**Which biaxial strain in the (001) plane puts the minimum direct gap of AuBr (P4_2/ncm) where I want it**

Goal: a minimum direct gap of 1.94 eV for AuBr (P4_2/ncm), within 0.01 eV, by tuning the biaxial strain in the (001) plane. Calculations: r2SCAN+D3(BJ) in VASP. Runs are possible at -2.4, -1.2, 0, +1.2 and +2.4 % and at no other setting.

First setting tried: 0 %. Result: 1.87 eV. The value is below the target. To find out which way to move, I ran −2.4 %, which gives 1.74 eV.

A straight line through the last two runs reaches the target at about +1.3 %. The nearest setting available is +1.2 %, which gives 1.93 eV. Close enough to 1.94 eV. Search done.